We calculate the formation energy of 11 crystals of space group Pmm2 one after another, with MACE-MPA-0 in MACE 0.3.16, until one lands within 0.090 eV/atom of −2.002 eV/atom.

Earlier calculations give the mean nearest-neighbour distance of each candidate:

| candidate | mean nearest-neighbour distance (Å) |
|---|---|
| HfTiNb2N4 | 2.1880 |
| TiSnPb2O6 | 2.0677 |
| KLaHf2O6 | 2.1921 |
| ScCuSO | 2.1171 |
| Fe3CoNi5Pt3 | 2.5622 |
| CaHfSnPbO6 | 2.1383 |
| NiCu4PdSn2 | 2.6466 |
| SrHgPBr | 2.7818 |
| ZnSnSbP | 2.5251 |
| Al4SbAs2P | 2.4692 |
| ZrHf2VN4 | 2.2090 |

Earlier results on crystals of space group Pmm2 guide the selection. Where the mean nearest-neighbour distance is larger, the formation energy is mostly higher as well.

For Al4SbAs2P, the first candidate, the calculation gives −0.410 eV/atom.

The result exceeds the target. We move to a smaller mean nearest-neighbour distance and pick ScCuSO (2.1171 Å), which gives −1.729 eV/atom.

The value is too high. Next comes TiSnPb2O6, with a smaller mean nearest-neighbour distance of 2.0677 Å, and it gives −1.997 eV/atom.

The target is met by TiSnPb2O6, at −1.997 eV/atom.